This entry finds the biaxial strain in the (001) plane at which the mean nearest-neighbour distance of Ti3Au (Pm-3n) reaches 2.600 Å, within 0.002 Å. Calculations with r2SCAN in VASP 6.6.1 supply each value. Only the settings -2, -1, 0, +1 and +2 % are available for this search.

The first run, at 0 %, gives 2.619 Å. The value so far is too high. Since stretching a crystal usually moves its atoms apart, the search moves to -1 %, which gives 2.599 Å. The run at -1 % meets the target of 2.600 Å with 2.599 Å, after two runs in all. Interpolation between the runs places exactly 2.600 Å at about -0.95 %.